# Selecting a crystal by its substitution energy from among lanthanum-doped crystals

Which of 13 lanthanum-doped crystals has a substitution energy of 0.37 eV, within 0.08 eV? The substitution energy is calculated for one candidate at a time, with PET-OMat-S in UPET. The distance to the site's neighbours of each candidate is known from earlier calculations and is listed in the following table.

```
candidate   crystal structure                                                               defect  mean distance to neighbours (Å)
BaCuRuAs2               I-4m2                                           La-doped, cell of 25 atoms                           3.3523
SrSi2                  P4_132                                           La-doped, cell of 48 atoms                           3.2634
Ba3SrNb2O9              P-3m1                                           La-doped, cell of 30 atoms                           2.8829
SrPt2             cubic Laves                                           La-doped, cell of 24 atoms                           3.2904
YCuO2                    R-3m                                           La-doped, cell of 28 atoms                           2.4199
YC2                    I4/mmm                                           La-doped, cell of 24 atoms                           2.7245
Ba3Al3Ga2            P6_3/mmc                                           La-doped, cell of 32 atoms                           3.5428
YNi2B2C                I4/mmm                                           La-doped, cell of 30 atoms                           2.6124
Sc2Si2O7                Fd-3m                                           La-doped, cell of 44 atoms                           2.2870
MgZnO2                 P4/mmm                                           La-doped, cell of 32 atoms                           2.3652
SrTiO3       cubic perovskite                                           La-doped, cell of 40 atoms                           2.7383
ThTc2Si2               I4/mmm  La-doped, +1.6% biaxial strain in the (001) plane, cell of 25 atoms                           3.3174
Sc2O3                    C2/m                                           La-doped, cell of 30 atoms                           2.3938
```

Among lanthanum-doped crystals, a larger distance to the site's neighbours has mostly been found together with a lower substitution energy in earlier results. The search makes use of this.

Starting with La-doped SrSi2, the substitution energy is found to be -0.30 eV. This is too low, so a crystal with a smaller distance to the site's neighbours is chosen next: La-doped Ba3SrNb2O9, with a distance to the site's neighbours of 2.8829 Å. It gives -0.14 eV. Too low. We move to a smaller distance to the site's neighbours and take La-doped YNi2B2C, whose distance to the site's neighbours is 2.6124 Å. The result is 0.62 eV. A straight line through the last two results puts the target at a distance to the site's neighbours of about 2.7014 Å. Of the remaining candidates, La-doped YC2 comes nearest (2.7245 Å), and it gives 0.39 eV. The result falls within the tolerance, and the search among the crystals stops here after four runs.